A crystal with a chosen density among crystals that contain lithium

Which of 13 crystals that contain lithium has a density of 8.01 g/cm³, within 0.20 g/cm³? The density is calculated for one candidate at a time with PBE in VASP 6.6.1. Each candidate's mean atomic mass is already available, as listed here.

| candidate | mean atomic mass (u) |
|---|---|
| RbLi2Au3 (P-3m1) | 115 |
| CsLiTa2O6 (Amm2) | 60 |
| LiTlSnAs2 (P-4m2) | 96 |
| NaLiTa2O6 (Cmmm) | 49 |
| LiYSO (P3m1) | 36 |
| Li4AgBr5 (R-3m) | 54 |
| Cs2LiCl3 (Cmcm) | 63 |
| Li2BiSbO6 (Amm2) | 44 |
| LiWO3 (R-3c) | 48 |
| LiAg2Sn (Heusler) | 85 |
| LiCuCl2 (R-3m) | 35 |
| CsLiTa2O6 (R3m) | 60 |
| Li2In (Cmcm) | 43 |

Previous work on crystals that contain lithium shows that their mean atomic masses and densities mostly increase together, which guides the selection. The calculation for Cs2LiCl3, the first candidate, gives 3.18 g/cm³. The result is below the target. We turn to RbLi2Au3, whose mean atomic mass is higher at 115 u, and obtain 8.04 g/cm³. This result lies within the tolerance, which identifies the crystal being searched for.